Finding the biaxial strain in the (001) plane that gives ScGa2Mo (Pmm2) a chosen density

Here the density of ScGa2Mo (Pmm2) should come out at 6.76 g/cm³, within 0.01 g/cm³. The unknown is the biaxial strain in the (001) plane. We search for it with PBE runs in VASP. Only a fixed set of settings is allowed: -1, 0, +1 and +2 %.

We start at +2 %. The result is 6.54 g/cm³. The current value is too low. It is known that stretching a crystal usually lowers its density. This points towards +1 %, which gives 6.61 g/cm³. A linear estimate from the last two points puts the target near -1.1 %. We run at -1 %, the closest setting on offer, and get 6.76 g/cm³. This meets the target of 6.76 g/cm³. We stop here.